# Locating the biaxial strain in the (001) plane at which Ti2CuAg (P4mm) attains a target mean nearest-neighbour distance

Using the unnamed code at the r2SCAN level, we search for the biaxial strain in the (001) plane at which Ti2CuAg (P4mm) attains a mean nearest-neighbour distance of 2.6754 Å, to within 0.0009 Å. No settings other than -0.75, 0, +0.75 and +1.5 % were included in the calculations.

Starting at 0 %, we obtain 2.6802 Å.

The result to date is too high. It is established that stretching a crystal usually moves its atoms apart, so the search continues with -0.75 %, for which a value of 2.6750 Å is obtained.

This value meets the target within the tolerance, and no further calculations are required.

Interpolation between runs places the exact target of 2.6754 Å at approximately -0.692 %.